## Worked exercise: finding the strain along [110] under uniaxial stress that gives MgO (rock salt) a chosen mean nearest-neighbour distance

Exercise: find the strain along [110] under uniaxial stress for which the mean nearest-neighbour distance of MgO (rock salt) equals 2.076 Å to within 0.001 Å. We use r2SCAN, as implemented in VASP 6.6.1. The calculations are limited to the settings -2.25, -1.5, -0.75 and 0 %.

Step 1: run at 0 %. The value is 2.097 Å.

The value so far is too high. We know that stretching a crystal usually moves its atoms apart. This tells us which side to search. The next setting is -1.5 %, and it gives 2.083 Å.

A straight line through the last two runs reaches the target at about -2.25 %. The nearest available setting is -2.25 %. It gives 2.076 Å.

This is within the tolerance. The search ends here.